Using Quantum ESPRESSO and PBEsol, we look for the pressure at which the calculated c-axis phonon-limited hole mobility at 300 K of AlN (wurtzite) equals 148.4 cm²/(V s), allowing a deviation of 0.8 cm²/(V s). The mobility also draws on other calculations: HSE06 bands from VASP, and GGA electron–phonon couplings from Quantum ESPRESSO. Keep in mind that runs are available only at 0, 1.5, 3, 4.5 and 6 GPa, so the answer has to be one of these values.

As a starting point we take 0 GPa, and the result is 154.9 cm²/(V s). Since the first run already sat at an end of the range and came out too high, the search can only move the other way. 1.5 GPa gives 150.3 cm²/(V s). The direction was right, the distance too small. Going on to 4.5 GPa, we get 144.3 cm²/(V s). A linear estimate from the last two runs puts the target at roughly 2.5 GPa. The nearest setting available is 3 GPa, which gives 148.0 cm²/(V s). This result is within the tolerance, which completes the search.